The task in this exercise is to find the biaxial strain in its plane that brings the minimum direct gap of Pb2SeS (single layer) to 1.16 eV, to within 0.01 eV, using WC as implemented in GPAW 26.7.0. Calculations are available only at the following settings: -1.5, -0.75, 0, +0.75 and +1.5 %.

The first run, at 0 %, gives 1.22 eV. The value is too high, but one result does not show the direction. A second run at -1.5 % gives 1.16 eV. With this result inside the tolerance, the search ends after two runs.